# Reaching a chosen in-plane stress in CdZnS2 (P6_3mc) by adjusting biaxial strain in the (10-10) plane

Calculations with MACE-MPA-0+D3(BJ) in MACE 0.3.16 are used to determine the biaxial strain in the (10-10) plane at which the in-plane stress of CdZnS2 (P6_3mc) comes to -1.08 GPa, within a tolerance of 0.20 GPa. A run is possible at each of -2, -1, +1 and +2 %, and these are the only settings we can use.

We begin at +1 %, where the calculation yields 1.03 GPa.

The result up to this point is too high. It is known that more stretching needs more tensile stress, so the setting has to be shifted accordingly, and with -2 % the calculation gives -2.03 GPa.

A straight line through the last two runs reaches the target at about -1.1 %. The nearest available setting is -1 %, and there the result is -1.03 GPa.

That is within the tolerance around the target of -1.08 GPa, which brings the search to an end.